At which biaxial strain in the (001) plane does the mean nearest-neighbour distance of Ba2ZrSnO6 (P4/mmm) come to 2.249 Å, within 0.001 Å? We answer this with calculations using rigid-ion Morse in LAMMPS 22 Jul 2025. The settings available for the runs were -1.2, 0, +1.2 and +2.4 %, and no others.

At +2.4 %, the first calculation gives 2.255 Å.

The value so far is too high. Since stretching a crystal usually moves its atoms apart, the next setting should lie on the side that corrects this, so we try +1.2 %, which gives 2.249 Å. Since the result now agrees with the target within the tolerance, no further runs are needed.